Calculations with PBEsol, run in VASP 6.6.1, are used to find the biaxial strain in the (001) plane that gives ZrHfO4 (P2_1/m) an effective electron mass of 0.842 mₑ within 0.005 mₑ. Runs may be made at -2, -1, 0, +1 and +2 %. No other settings are possible.

Starting at -2 %, the result is 0.776 mₑ. The first value, obtained at the extreme setting, falls short of the target. Only one side is left open, and the next run, with -1 %, gives 0.794 mₑ. A straight line through the last two runs reaches the target at about +1.7 %. The nearest setting available is +2 %, which gives 0.871 mₑ. By a linear estimate from the last two runs, the target lies near +0.9 %. The closest available setting, +1 %, gives 0.845 mₑ. The result lies within the tolerance of the target value, so the search is complete after four runs.